Among 8 crystals of the NiAs type, which one reaches a bulk modulus of 43 GPa, within 2 GPa? Candidates are calculated one by one with PBE+D3(BJ) in CP2K 2026.2. From earlier calculations, the volume per atom of each candidate is already known:

| candidate | volume per atom (Å³) |
|---|---|
| InSn | 29.1 |
| CdS | 20.6 |
| BiSb | 32.2 |
| AlP | 15.6 |
| AuSn | 23.1 |
| AlN | 8.4 |
| AlAs | 17.9 |
| CdSe | 23.1 |

For crystals of the NiAs type, earlier results suggest that a larger volume per atom usually comes with a lower bulk modulus, so the choice follows that trend. Starting with AuSn, the result is 84 GPa. That is too high, so a crystal with a larger volume per atom comes next: InSn, whose volume per atom is 29.1 Å³. It gives 43 GPa. Close enough: this is the crystal that was wanted.